The task is to find the share of Mg replaced by Zn that brings the formation energy of Mg4Te2SeS (Pm) to −0.803 eV/atom, within 0.030 eV/atom. Each run is a calculation with PET-OMat-S in UPET 0.3.1. Only the settings 0, 25, 50, 75 and 100 % can be computed. Values between them are not available.

The search starts at 75 %, which gives −0.696 eV/atom. The result lies too high. A single run cannot tell us the direction. A second run at 100 % gives −0.588 eV/atom. A linear estimate from the last two results points to about 50 %. We take the closest setting, 50 %, and obtain −0.815 eV/atom. This is within the tolerance. No further run is needed.